Picking a crystal by maximum zone-centre phonon frequency without LO shift among crystals that contain barium

The goal is to find, among 11 crystals that contain barium, a crystal whose maximum zone-centre phonon frequency without LO shift is 172.76 cm⁻¹ to within 20.00 cm⁻¹. The maximum zone-centre phonon frequency without LO shift was computed with PET-OMat-S in UPET 0.3.1, candidate by candidate. From earlier calculations we already know the volume per atom of every candidate:

```
candidate	structure	volume per atom (Å³)
BaF2	fluorite	20.655
BaSrIn4P4	P-3m1	27.803
Ba2TaRuO6	P4/mmm	13.771
BaMg4	I4/mmm	31.944
BaHfTe3	Pnma	34.836
BaHfMn2O6	R3	12.956
Ba2LaVO6	I4/m	15.618
Ba6Pd5O15	R32	15.954
BaLi2	P6/mmm	37.559
Ba3Mg2Hf3Bi10	Amm2	30.929
BaSrMn2O6	P-6m2	13.761
```

What helps here is that, in earlier results for crystals that contain barium, a larger volume per atom has mostly come with a lower maximum zone-centre phonon frequency without LO shift. So the volume per atom can guide which one to check.

The first candidate is BaMg4, and its maximum zone-centre phonon frequency without LO shift comes out at 208.71 cm⁻¹.

That's above the target. Next is BaHfTe3, whose volume per atom is larger at 34.836 Å³, and it gives 162.43 cm⁻¹.

It's within the tolerance, so this is the one. Total: two runs.